Which of these 10 crystals of space group P3m1 that contain selenium has a maximum zone-centre phonon frequency without LO shift of 190 cm⁻¹, within 5 cm⁻¹? We find out by calculating maximum zone-centre phonon frequency without LO shift for one candidate after another with rVV10 in the unnamed plane-wave code. The table below collects the mean nearest-neighbour distance of the candidates, as found in earlier calculations.

| candidate | mean nearest-neighbour distance (Å) |
|---|---|
| Pt2TeSeS2 | 2.589 |
| Ge2TeSe2S | 2.657 |
| ZnPbSe2 | 2.614 |
| GePbSe3 | 2.796 |
| WSnSe2S2 | 2.594 |
| Sc3GeSbSe7 | 2.739 |
| Pt2SeS3 | 2.463 |
| Ga4TeSeS2 | 2.479 |
| Ga4TeSe3 | 2.524 |
| GeBi2Sb2Se7 | 2.896 |

So to pick the next candidate, we lean on what earlier results show for crystals of space group P3m1 that contain selenium: those with a larger mean nearest-neighbour distance mostly have a lower maximum zone-centre phonon frequency without LO shift.

Our first calculation is for WSnSe2S2, and it gives 328 cm⁻¹.

The value being too high, the search turns to GePbSe3, which has a larger mean nearest-neighbour distance (2.796 Å). Its calculated value is 197 cm⁻¹.

Too high. Next is GeBi2Sb2Se7, whose mean nearest-neighbour distance is larger at 2.896 Å, and it gives 187 cm⁻¹.

So the search stops here: this crystal is the one, found after three runs.